This study searches 14 crystals that contain indium for a Young's modulus of 51 GPa within 9 GPa. Each candidate is evaluated in turn with SevenNet-0 as implemented in SevenNet.

The candidates are listed below together with their volume per atom, as obtained in earlier calculations.

\begin{tabular}{lrr}
\hline
candidate & structure & volume per atom (Å³) \\
\hline
In3TlN4 & P3m1 & 16.607 \\
Sc3In2N5 & R-3m & 11.978 \\
AlInGeSnO6 & R3 & 11.978 \\
AlInO3 & R3m & 11.262 \\
Al3In3SbAs4P & Cm & 26.852 \\
Sc3GaInN5 & R3m & 11.365 \\
Sc3InN4 & R-3m & 11.768 \\
Y2Sc4Al3InN10 & C2/m & 11.471 \\
Ga3InSb4 & Amm2 & 31.657 \\
Ga2InSb3 & Imm2 & 32.159 \\
AlInSbAs & P3m1 & 29.911 \\
Sc4AlInN6 & C2/m & 11.220 \\
YAl4Ga4InN10 & Pm & 10.008 \\
Al2GaInSb4 & I-42m & 31.721 \\
\hline
\end{tabular}

Among crystals that contain indium, previous calculations show that a larger volume per atom generally accompanies a lower Young's modulus. The selection is informed by this correlation.

The initial calculation, for Ga3InSb4, returns a Young's modulus of 38 GPa.

Since the result lies below the target, the next candidate should have a smaller volume per atom. The choice is AlInSbAs (29.911 Å³), giving 46 GPa.

This crystal therefore meets the criterion of 51 GPa, and the search concludes after two runs.